We look for the biaxial strain in the (001) plane that brings the volume per atom of Mg2ZnCdO4 (Pm) to 13.45 Å³, within 0.02 Å³, calculating each setting with PBE in VASP 6.6.1. Only the settings -1.6, -0.8, 0, +0.8 and +1.6 % are available, so the search is limited to these values.

At 0 %, the first result is 13.34 Å³.

So far the result is too low. We know that stretching a crystal usually gives it more volume, so the next run uses +0.8 %. It gives 13.44 Å³. The result matches the target within the tolerance, so we stop here.